The biaxial strain in the (0001) plane is sought at which AlInSn2O6 (R3) has an effective hole mass of 2.188 mₑ, with a tolerance of 0.006 mₑ. Calculations with LDA in SIESTA decide the question. Before the calculations reported here, each structure was relaxed using PBEsol. Calculations are available only at the following settings: -1, -0.5, 0, +0.5 and +1 %.

At 0 % the calculation yields 2.225 mₑ. The value exceeds the target, and the direction of the dependence is not yet known. A second run at −1 % gives 2.283 mₑ. Assuming a straight line through the last two results, the target lies near +0.64 %. The run is made at the closest available setting, +0.5 %, and gives 2.204 mₑ. From the last two runs a linear estimate gives about +0.80 %, so the next run is at +1 %, the nearest setting to it. It returns 2.174 mₑ. Settings +0.5 % and +1 % are adjacent, and the target 2.188 mₑ falls between their results. Neither lies within the tolerance. Closest setting: +1 %, with 2.174 mₑ. Estimated setting for the target, by linear interpolation: about +0.77 %.

The runs are summarized in the following table, in chronological order.

| strain (%) | hole mass (mₑ) |
|---|---|
| 0 | 2.225 |
| −1 | 2.283 |
| 0.5 | 2.204 |
| 1 | 2.174 |